The question is which strain along [110] under uniaxial stress gives Sc6InSnC2 (Fm-3m) a transverse strain of 0.162 %, allowing a deviation of 0.030 %. I answer it with MACE, at the MACE-MPA-0 level. I can only run calculations at the following settings: -2, -1, +1 and +2 %.

At +2 % the result is −0.324 %. I next try −1 %, because the current value is too low and a crystal that is stretched in one direction usually shrinks across it. The run gives 0.167 %. This is within the tolerance, so I stop here.